Finding the strain along [010] under uniaxial stress at which Si5GeN8 (Pm) reaches a chosen volume per atom

This part asks at which strain along [010] under uniaxial stress the volume per atom of Si5GeN8 (Pm) comes to 11.620 Å³, with a tolerance of 0.009 Å³. To answer this, calculations were run with GFN1-xTB in tblite. Calculations can only be carried out at the following settings: -1, 0, +1 and +2 %.

A first run is made at 0 %, and it gives 11.564 Å³. At this stage the value is too low. Since stretching a crystal usually gives it more volume, the search moved to +1 %, and the calculation there gave 11.625 Å³. The result is within the tolerance, so the search is complete after two runs.